BN (wurtzite): setting density by strain along [11-20] under uniaxial stress

At which strain along [11-20] under uniaxial stress does BN (wurtzite) reach a density of 3.559 g/cm³, within 0.004 g/cm³? Runs with PET-OMAD-S in UPET answer this. The grid of settings is fixed at -3, -2, -1 and 0 %, so every run has to use one of these.

The first calculation, at -3 %, returns 3.591 g/cm³. As stretching a crystal usually lowers its density, a value that is too high calls for a step toward -2 %. That run gives 3.562 g/cm³. The target is met within tolerance after two runs. No further runs.